# The pressure at which CaSnO3 (R3m) attains a given band gap

At what pressure does the band gap of CaSnO3 (R3m) come to 3.21 eV, within 0.06 eV? This is settled by calculations with r2SCAN in VASP 6.6.1. Structural relaxation had been carried out separately, with LDA. No settings other than 0, 4, 8 and 16 GPa were accessible to the calculations.

At 16 GPa, the first run yields 3.91 eV. The first run, at the extreme end of the available settings, gives a value above the target, so only the settings on one side remain. The next is 8 GPa, which gives 3.33 eV. The target lies further on, and the run at 4 GPa yields 3.01 eV. The search ends without a match. The settings 4 GPa and 8 GPa are neighbours whose results bracket the target of 3.21 eV, though both miss the tolerance. The closest result is that of 8 GPa, at 3.33 eV, and a linear estimate puts the target at about 6.5 GPa.